The aim was to find which of 10 crystals of space group P-3m1 has an effective hole mass of 0.44 mₑ, within 0.04 mₑ. Candidates were calculated one after another using LDA in FLEUR MaX-R8.1. Before these calculations, the structures were relaxed with PBE, which is a different method. The band gap of each candidate is known from earlier calculations and is listed below.

| candidate | band gap (eV) |
|---|---|
| ScAlAg2O4 | 1.496 |
| KLiCu2Te2 | 0.639 |
| Mg2GeO4 | 3.205 |
| CdSnPb4Te6 | 0.495 |
| Mg2PbSe2S | 0.978 |
| Li2ScAlO4 | 3.377 |
| YGa2N3 | 0.984 |
| LuYAl2O6 | 3.362 |
| RbLiCu2Te2 | 0.507 |
| MgPb2Te2Se | 0.400 |

The search is guided by a trend seen in earlier results for crystals of space group P-3m1. In these, a larger band gap is mostly accompanied by a larger effective hole mass.

The first candidate was RbLiCu2Te2, with an effective hole mass of 0.19 mₑ.

With the result below the target, we turned to KLiCu2Te2, whose band gap of 0.639 eV is larger. It yielded 0.21 mₑ.

To raise the result, the next candidate needed a larger band gap. Mg2PbSe2S, with 0.978 eV, gave 0.33 mₑ.

A linear estimate from the last two results places the target near a band gap of 1.289 eV. The closest remaining candidate is ScAlAg2O4 (1.496 eV), which gave 0.78 mₑ.

The last two results define a straight line that reaches the target at a band gap of about 1.105 eV. The nearest remaining candidate, YGa2N3 with 0.984 eV, gave 0.70 mₑ.

After five runs, no candidate met the search criterion. The values obtained, together with the selection rule, place the band gap of the sought crystal between 0.978 eV and 0.984 eV. No remaining untested crystal has a band gap in that range. The nearest value, 0.33 mₑ, was obtained for Mg2PbSe2S.